The aim is to identify which of 12 crystals of three elements has an effective hole mass of 0.811 mₑ, within 0.050 mₑ. The effective hole mass is calculated for one candidate at a time with mBJ in VASP. Prior to these calculations, the structures had been relaxed using PBEsol.

For each candidate, the band gap has been obtained in earlier calculations. These values are listed here.

| candidate | band gap (eV) |
|---|---|
| Zn3Te2Se (I-4m2) | 2.34 |
| MnSiN2 (Pna2_1) | 2.56 |
| Al2GaSb3 (Imm2) | 1.36 |
| ScGaO3 (R3m) | 4.18 |
| ZnCd2Se3 (I-4m2) | 2.12 |
| Si2N2O (Cmc2_1) | 6.78 |
| Al3Ga4As7 (C2) | 2.04 |
| AlInS3 (R3c) | 2.76 |
| Au2BiS3 (P2_1/c) | 0.83 |
| Al3As2P (Cc) | 2.21 |
| LiAu7O4 (C2/m) | 0.82 |
| Al3Ga4As7 (P1) | 2.03 |

The choice of candidates is guided by earlier results for crystals of three elements, in which a larger band gap mostly goes with a larger effective hole mass.

1. Si2N2O was calculated first and yielded 2.774 mₑ.
2. As the last result is too high, AlInS3, with a smaller band gap (2.76 eV), was calculated next and gave 0.799 mₑ.

With this result inside the tolerance, the search among the crystals was concluded after two runs.